**Searching among crystals of space group I-4 for a chosen band gap**

Which of 13 crystals of space group I-4 reaches a band gap of 0.917 eV, within 0.200 eV? To answer this, I computed the band gap of one candidate at a time with r2SCAN in VASP 6.6.1. Table 1 lists the volume per atom of each candidate, taken from earlier calculations.

<table>
<tr><th>candidate</th><th>volume per atom (Å³)</th></tr>
<tr><td>MgZn4S5</td><td>20.2</td></tr>
<tr><td>LaScTa2O8</td><td>12.5</td></tr>
<tr><td>MgHg4Te4Se</td><td>33.9</td></tr>
<tr><td>Ga4Sb2AsP</td><td>24.9</td></tr>
<tr><td>InB4Sb4P</td><td>19.1</td></tr>
<tr><td>HfZnCu2S4</td><td>19.7</td></tr>
<tr><td>ZnAu2GeTe4</td><td>29.9</td></tr>
<tr><td>ZrHfTiSiSe8</td><td>22.6</td></tr>
<tr><td>NaLaHfSnO6</td><td>13.0</td></tr>
<tr><td>Sc2CuAgS4</td><td>22.4</td></tr>
<tr><td>ZnAg2GeTe4</td><td>30.5</td></tr>
<tr><td>BaZrHfPbO6</td><td>14.3</td></tr>
<tr><td>Ga2CdS4</td><td>22.8</td></tr>
</table>

For crystals of space group I-4, previous results indicate that the band gap is mostly smaller when the volume per atom is larger. This guided my selection. The search opened with MgHg4Te4Se, which yielded 0.152 eV. With the result too low, I selected ZnAu2GeTe4, which has a smaller volume per atom of 29.9 Å³. It yielded 0.000 eV. The result for ZnAu2GeTe4 moved away from the target, contrary to the rule of thumb, so the volume per atom is evidently not all that matters. I continued the search nonetheless. Since the result is below the target, the next candidate was Ga4Sb2AsP, with a smaller volume per atom of 24.9 Å³. This gave 0.897 eV. This agrees with 0.917 eV within the tolerance, so no further candidates needed to be examined.